Calculations with Stillinger-Weber, performed in LAMMPS 22 Jul 2025, are used to determine the share of Cd replaced by Hg at which Cd5Te4Se (I-4) attains a Poisson's ratio of 0.324, to within 0.002. The set of settings at which calculations were possible is limited to 20, 60, 80 and 100 %.

The search begins at 20 %, where the value obtained is 0.303. A value that is too low at an extreme setting leaves only one direction open. Accordingly, 60 % was examined next, and it gave 0.324. This value meets the target of 0.324 within the tolerance, so no further runs are required.